# Matching a wanted volume per atom within a set of crystals of space group P-6m2

The target is a volume per atom of 32.074 Å³, within 0.500 Å³, and the candidates are 9 crystals of space group P-6m2. Calculations with LDA in CP2K are run for one of them at a time.

The mean atomic mass is already known for each candidate, as listed below.

| candidate | mean atomic mass (u) |
|---|---|
| Sc2CuSeS3 | 46.9 |
| Ti2SiGe | 49.1 |
| MoSnS4 | 57.1 |
| GaBP2 | 35.6 |
| GaB3P2N2 | 24.0 |
| GaInTe2 | 109.9 |
| ZrTiN2 | 41.8 |
| GaCuO2 | 41.3 |
| La2Mn2I | 102.9 |

Earlier results for crystals of space group P-6m2 show that those with a higher mean atomic mass mostly have a larger volume per atom, and this guides the choice. First we calculate GaB3P2N2 and obtain 13.180 Å³. The value falls short, so we go to GaInTe2, whose mean atomic mass of 109.9 u is higher. We obtain 31.849 Å³. This is the crystal we were looking for, and the search ends here.